The task is to find a crystal among 11 point defects in crystals that contain silicon whose substitution energy is 3.932 eV. A deviation of 0.200 eV is allowed. We calculate one candidate after another with PBEsol in VASP 6.6.1. The table below lists the distance to the site's neighbours of each candidate from earlier calculations.

| candidate | crystal structure | defect | mean distance to neighbours (Å) |
|---|---|---|---|
| TiSiO4 | Cmmm | N-doped, cell of 24 atoms | 1.90 |
| CoNiSi4 | P4/mmm | Cu-doped, cell of 24 atoms | 2.37 |
| Si4SnC | P3m1 | B-doped, −1.6% biaxial strain in the (0001) plane, cell of 24 atoms | 2.14 |
| TiTaSi4 | Amm2 | W-doped, cell of 30 atoms | 2.68 |
| SiS2 | – | Se-doped, sheet, cell of 36 atoms | 2.29 |
| CoSi2 | I4/mmm | Ge-doped, +1% biaxial strain in the (001) plane, cell of 24 atoms | 2.34 |
| Si3Ge5 | P-43m | As-doped, cell of 32 atoms | 2.51 |
| Mg2SiGeN4 | P2_1 | Ga-doped, cell of 32 atoms | 1.92 |
| Si3Ge | P3m1 | P-doped, cell of 36 atoms | 2.37 |
| WSiGe | I4mm | Zn-doped, cell of 27 atoms | 2.68 |
| SrSiO3 | cubic perovskite | Ga-doped, cell of 40 atoms | 1.96 |

We know something about point defects in crystals that contain silicon from earlier results. When their distance to the site's neighbours rises, their substitution energy mostly falls. So a candidate with a larger distance to the site's neighbours likely has a lower substitution energy. We start with Ga-doped SrSiO3. The result is 3.168 eV. The result is below the target. The next candidate should have a smaller distance to the site's neighbours. We take N-doped TiSiO4, whose distance to the site's neighbours is 1.90 Å. It gives 4.846 eV. A linear estimate from the last two results points to a distance to the site's neighbours near 1.93 Å. The closest remaining candidate is Ga-doped Mg2SiGeN4 (1.92 Å). The result is 4.170 eV. Look at the range of distance to the site's neighbours that the search points to. It runs from 1.92 Å to 1.96 Å. This range follows from the results so far and from the rule that guided the search. None of the remaining candidates lies in it. Of all crystals tried in the three runs, Ga-doped Mg2SiGeN4 came nearest, at 4.170 eV. So the search ends without finding the wanted crystal.